A band gap of 2.679 eV, within 0.200 eV, is sought among 15 crystals that contain chlorine. Candidates are calculated one after another with PBEsol in VASP 6.6.1.

For each candidate, the formation energy was calculated earlier. These values appear below.

| candidate | structure | formation energy (eV/atom) |
|---|---|---|
| Y2Br3Cl3 | Pm | -2.1989 |
| La2BrCl5 | Pm | -2.4461 |
| NaAuCl2 | Amm2 | -0.7855 |
| SrICl | half-Heusler | -2.1269 |
| BaSrPCl | P4/mmm | -1.6118 |
| FeCuCl4 | Cmmm | -0.6586 |
| K2ScTlCl6 | P4/mmm | -1.6802 |
| Mn2NClF2 | Pmmm | -1.2313 |
| Cs2InCuCl6 | Fm-3m | -1.4121 |
| Na3BrCl2 | P-6m2 | -1.7379 |
| Cu4ICl3 | P-43m | -0.3673 |
| LuYPCl | R3m | -1.5741 |
| MnBiS2Cl | C2/m | -0.6250 |
| LiAg2BrCl2 | P3m1 | -0.8478 |
| Cs2LiGaCl6 | Fm-3m | -1.6860 |

Among crystals that contain chlorine, a higher formation energy mostly goes with a smaller band gap, according to earlier results. The search made use of this.

1. The search begins with Mn2NClF2, which gives 0.000 eV.
2. The value is too low. The search moves to a lower formation energy. Y2Br3Cl3, with -2.1989 eV/atom, gives 3.253 eV.
3. A straight line through the last two results puts the target at a formation energy of about -2.0282 eV/atom. Of the remaining candidates, SrICl comes nearest, with -2.1269 eV/atom. It gives 4.091 eV.
4. Contrary to the rule of thumb, SrICl gives a result further from the target. The formation energy does not account for everything. The search continues. Since the value is too high, the search moves to a higher formation energy: BaSrPCl (-1.6118 eV/atom), giving 0.000 eV.
5. By a linear estimate, the target lies at a formation energy of about -1.9491 eV/atom. The nearest candidate left is Na3BrCl2 (-1.7379 eV/atom). It gives 3.846 eV.
6. The last two results define a straight line. It reaches the target near a formation energy of -1.6996 eV/atom. Cs2LiGaCl6, with -1.6860 eV/atom, is closest. It yields 2.579 eV.

The crystal meets the condition. The search took six runs.